In this example we ask which of 9 crystals that contain aluminium has an elastic constant C11 of 302 GPa, within 8 GPa. The elastic constant C11 is calculated for one candidate at a time, using WC in SIESTA. We start from earlier calculations, which provide the formation energy of each candidate. The following table summarizes them.

| candidate | formation energy (eV/atom) |
|---|---|
| Al2SbAs (P3m1) | −0.272 |
| Al2Pt (antifluorite) | −0.885 |
| Ta2Al3Co (R-3m) | −0.401 |
| AlSb (wurtzite) | −0.138 |
| Al2In (CdI2 type) | 0.141 |
| Al2SbAs (R3m) | −0.279 |
| AlBiO3 (R-3c) | −2.210 |
| AlAs (zinc blende) | −0.482 |
| AlSb (Pa-3) | −0.057 |

Among crystals that contain aluminium, a higher formation energy has mostly gone together with a lower elastic constant C11 in earlier results. This helps us decide which candidate to try next.

We begin with Al2SbAs (P3m1). Its elastic constant C11 comes out as 107 GPa. The result lies below the target. We therefore turn to AlBiO3, which has a lower formation energy of −2.210 eV/atom, and obtain 297 GPa. This is the crystal we were looking for, and the search ends here after two runs.